### Thickness of a film with (11-20) faces as a control on the ionisation energy of Al2SbAs (R3m)

This section traces a search for the thickness of a film with (11-20) faces at which the ionisation energy of Al2SbAs (R3m) equals 4.96 eV, within 0.02 eV, based on PBE calculations performed in VASP. Calculations are available only at the following settings: 4.2, 6.3, 8.5 and 10.6 Å.

A first calculation at 4.2 Å gives a value of 5.37 eV. Starting from an end setting, the search obtained a value above the target, so only settings on the opposite side remain under consideration. Of these, 8.5 Å is taken next and gives 5.05 eV. The value approached the target but did not reach it. Moving on to 10.6 Å, the result is 4.97 eV. With the result now inside the tolerance, the search ends. It required three runs in all.